Goal: a mean nearest-neighbour distance of 2.143 Å ± 0.020 Å for AlGa2As2P (I-4m2), by varying the share of As replaced by N. Calculations: PBE, VASP 6.6.1. The calculations can be run at 0, 25, 50, 75 and 100 % and at no other setting.

Start at 100 %, which gives 2.037 Å. With the extreme setting the value is too low, which leaves settings on one side only. 75 % comes next and gives 2.088 Å. Drawing a straight line through the last two results gives roughly 48 %. The closest setting, 50 %, yields 2.137 Å. This matches 2.143 Å within the tolerance. The search ends after three runs.